Search over pressure for a target density of NiGe (Pnma)

Goal: a density of 8.98 g/cm³ (tolerance 0.07 g/cm³) for NiGe (Pnma), by adjusting the pressure. Method: PBE in the unnamed plane-wave code. The available settings are limited to -2, -1, 0, 0.9, 2.1, 4.5, 9, 15, 22.5 and 30 GPa, and I have no runs at any other value.

The first run, at 0 GPa, gave 7.94 g/cm³. The last value was too low. Because pressure raises the density, I chose 15 GPa for the next run, and it gave 8.70 g/cm³. The linear estimate from the two latest runs is 20.53 GPa. Taking the nearest setting, 22.5 GPa, I obtained 9.00 g/cm³. The result lies within the tolerance of the target, so no further runs are needed.